Searching crystals of three elements for a wanted minimum direct gap

Here the candidates are 12 crystals of three elements, and the target is a minimum direct gap of 6.3 eV within 0.1 eV. We compute it with LAK in VASP 6.6.1 for one crystal at a time. Each crystal structure was first relaxed with PBEsol, and the calculations started from these geometries. Below is the mean atomic mass of each candidate, known before the search starts.

| candidate | structure | mean atomic mass (u) |
|---|---|---|
| InAlN2 | P3m1 | 42 |
| ZrSiO4 | P-4m2 | 31 |
| Zr2Pb3Se7 | I4/mmm | 113 |
| SnPb4Te5 | I4/mmm | 159 |
| Al2InAs3 | I-4m2 | 66 |
| AlGa2N3 | C2/c | 35 |
| AlPO4 | P3_121 | 20 |
| Cs3As2Cl9 | P-3m1 | 62 |
| CsK3Se6 | Cm | 72 |
| AlGa2As3 | P3m1 | 65 |
| Ti3SiO8 | P2/m | 25 |
| Zr3SiO8 | P-4m2 | 36 |

Among crystals of three elements, a higher mean atomic mass has so far mostly gone with a smaller minimum direct gap. This guides the choice of the next candidate.

1. Our first candidate, Al2InAs3, gives 2.1 eV.
2. With the value too low, the next choice is AlPO4, which has a lower mean atomic mass of 20 u and gives 6.3 eV.

The search ends here, since this is the crystal we wanted.